Among 9 crystals of four elements, one with a mean nearest-neighbour distance of 2.51 Å ± 0.02 Å is to be found. r2SCAN+D3(BJ) calculations in GPAW are made for one candidate at a time.

The mean atomic mass is already known for each candidate and is listed below.

```
candidate,mean atomic mass (u)
W2Mo2Se3S5 (Cm),80
TaWSe2S2 (P-6m2),98
AlGa2As2P (I-4m2),58
Na2Ag2TeSe (P4mm),78
TaMoSn2S8 (Pmm2),64
ReMoSe2S2 (P-6m2),84
NbRhTe2Se2 (Pm),101
Al2CdSnO6 (P-3m1),38
Bi5SbTe5Se4 (P3m1),141
```

For crystals of four elements, earlier results indicate that the mean nearest-neighbour distance is mostly larger when the mean atomic mass is higher. This trend was applied when selecting candidates.

1. The search is started with W2Mo2Se3S5. Its mean nearest-neighbour distance is found to be 2.43 Å.
2. Too low a value is found, so the search moves to a higher mean atomic mass. For ReMoSe2S2, with 84 u, 2.45 Å is obtained.
3. With the result below the target, NbRhTe2Se2 is calculated next, as its mean atomic mass of 101 u is higher. This yields 2.58 Å.
4. Fitting a straight line to the last two results gives a mean atomic mass of about 92 u. So TaWSe2S2 is next, at 98 u. Its result is 2.50 Å.

The target of 2.51 Å is met within the tolerance, so this crystal is the one that was looked for.